Using VASP with PBEsol, we determine the biaxial strain in the (001) plane at which the volume per atom of ZnCdCu4Sn2S8 (P-42m) comes to 20.028 Å³, allowing a tolerance of 0.010 Å³. Runs are limited to -1, -0.5, 0, +0.5 and +1 %, and no intermediate settings are available.

At +0.5 %, the starting point, the result is 20.172 Å³. Physically, stretching a crystal usually gives it more volume. As the value so far is too high, the next run was made with 0 %, which yields 20.103 Å³. Drawing a straight line through the two most recent points gives about −0.54 % for the target. The closest setting we can use is −0.5 %, and it yields 20.030 Å³. The result is within the tolerance of the target value, so no further runs are needed.

The table below gives the complete set of runs described here, in chronological order.

```
strain (%),volume per atom (Å³)
0.5,20.172
0,20.103
-0.5,20.030
```